**Which pressure gives the target lattice parameter a in CoNiSi4 (P4/mmm)**

Which pressure gives CoNiSi4 (P4/mmm) a lattice parameter a of 3.764 Å, within 0.002 Å? This is found by calculation, with PBEsol in VASP 6.6.1. Runs are possible only at 0, 1.5, 3 and 6 GPa.

Starting at 0 GPa, the value comes out at 3.775 Å. The value so far is too high. Since pressure usually shortens the lattice parameters, the next setting is 3 GPa, on the side this points to. It gives 3.754 Å.

The last two runs, joined by a straight line, point to about 1.6 GPa. The run is made at 1.5 GPa, the nearest setting, and gives 3.765 Å. The result is within the tolerance. The search is complete after three runs.